Among 12 crystals that contain vanadium, I looked for one with an elastic constant C11 of 589.15 GPa, within 10.00 GPa, calculating one at a time with PBEsol in the unnamed code. For each candidate, the volume per atom is known from previous calculations:

| candidate | structure | volume per atom (Å³) |
|---|---|---|
| Ta2VN3 | P-62m | 10.7 |
| Ta2VN3 | R32 | 9.9 |
| Ta3VC2 | P3m1 | 12.9 |
| V7Fe | I4/mmm | 12.4 |
| V2CrFe | Heusler | 11.5 |
| TaVN | P4/nmm | 11.4 |
| ZrVWC2 | R3m | 12.0 |
| VWCN | P3m1 | 9.4 |
| V3WSi2C2 | P3m1 | 11.5 |
| Ti2Ta2VN5 | P-6m2 | 9.8 |
| ZrVC | R3m | 13.5 |
| HfVN2 | R3m | 12.5 |

Earlier results for crystals that contain vanadium show that those with a larger volume per atom mostly have a lower elastic constant C11, so I used that to guide the choice.

1. The first candidate was V2CrFe, and its elastic constant C11 came out as 507.82 GPa.
2. To bring the value up, I chose TaVN, with a smaller volume per atom of 11.4 Å³, and it gave 538.93 GPa.
3. That is too low, so the next candidate needed a smaller volume per atom: Ta2VN3 (P-62m), with 10.7 Å³. It gave 547.15 GPa.
4. Too low, so I picked Ti2Ta2VN5, whose volume per atom of 9.8 Å³ is smaller. Its result was 591.51 GPa.

This one fits, and the search ended after four runs.